The task: find the biaxial strain in the (001) plane at which the volume per atom of VMnPN (Cc) comes to 10.60 Å³, within 0.02 Å³. The runs use PBEsol in GPAW 26.7.0. Only a limited set of settings is available. It consists of -1.6, -0.8, 0, +0.8 and +1.6 %.

The search begins at 0 %, with a result of 10.78 Å³. Here the result is too high. It is known that stretching a crystal usually gives it more volume. Following this, we try -1.6 %. It yields 10.61 Å³. The result matches 10.60 Å³ within the tolerance. We stop here.